GaInN2 (P3m1): band gap as controlled by strain along [0001] under uniaxial stress

The question addressed here is what strain along [0001] under uniaxial stress gives GaInN2 (P3m1) a band gap of 1.34 eV, to within 0.01 eV. Each step is a calculation with HSE06@PBE, carried out in GPAW 26.7.0. Before these calculations, all geometries had been optimised using PBEsol. The available settings are limited to -1, -0.5, 0, +0.5 and +1 %.

A first calculation at 0 % returns 1.28 eV. As the result falls short of the target and one run cannot indicate the way to go, a further calculation is done at -0.5 %, with a result of 1.31 eV. The last two runs, joined by a straight line, point to about -1.00 %. Taking the nearest available setting, -1 %, gives 1.34 eV. As this is close enough to the target of 1.34 eV, no further runs were needed.